Matching a set density within crystals that contain gallium

Which of 15 crystals that contain gallium has a density of 10.74 g/cm³, within 0.20 g/cm³? The density is calculated for one candidate at a time with PBEsol in GPAW 26.7.0. The mean atomic mass of each candidate is already known and is listed below.

```
candidate       structure  mean atomic mass (u)
AlGaIn2S6              R3                  51.9
ZrGa2Fe2           I4/mmm                  68.5
GaAg            CsCl type                  88.8
CaAl2Ga2             Imm2                  46.7
AlGaCu2Te4             Pc                  91.8
AlGa3In2Sb2As4         C2                  84.1
GaCuTeS              Pmm2                  73.2
GaSb            rock salt                  95.7
ScGaN2             P4/mmm                  35.7
GaInTl2Se4          I-42m                 113.6
Hf2GaSi            Pmn2_1                 113.7
AlGaS3               C2/m                  38.6
GaMo4S8             F-43m                  54.6
Al2Ga5Ge             P3m1                  59.4
VGaGeC                R3m                  51.3
```

The choice follows a trend seen in earlier results for crystals that contain gallium: where the mean atomic mass is higher, the density is mostly higher.

First calculated: GaAg, at 8.75 g/cm³. The result falls short of the target. Next is a crystal with a higher mean atomic mass, Hf2GaSi (113.7 u), which gives 10.75 g/cm³. This is the crystal that was looked for, after two runs.